## Finding the biaxial strain in the (110) plane that gives AlGa2As3 (P-4m2) the wanted minimum direct gap

At which biaxial strain in the (110) plane does the minimum direct gap of AlGa2As3 (P-4m2) reach 0.81 eV, within 0.03 eV? To answer this, we ran PBE+D3(BJ) calculations in VASP. Before these calculations, all structures had been relaxed with PBEsol. The available runs cover 0, +1.5, +3 and +4.5 %, and nothing in between or beyond.

Starting at +3 %, we get 0.42 eV. This is too low. A single run can't tell us which way to move, so the next run is at +4.5 %, giving 0.22 eV. From the last two runs, a linear estimate gives roughly +0.1 %. The next run is at 0 %, the nearest available, and gives 0.82 eV. That counts as a match for the target, and the search ends here after three runs.

To keep track, the runs above are listed again in the table, in the same order in which they were made.

| strain (%) | minimum direct gap (eV) |
|---|---|
| 3 | 0.42 |
| 4.5 | 0.22 |
| 0 | 0.82 |